At what strain along [11-20] under uniaxial stress does AlGa2SbAs2 (P3m1) attain a volume per atom of 24.87 Å³, to within 0.01 Å³? Calculations with r2SCAN in the unnamed plane-wave code are used to answer this. Calculations are available only at the following settings: 0, +0.5, +1 and +1.5 %.

A first calculation is made at 0 % and returns 24.80 Å³. So far the value is too low. It is known that stretching a crystal usually gives it more volume. The search therefore moves to +0.5 %, and the result is 24.87 Å³. This value satisfies the tolerance, and the search therefore ends.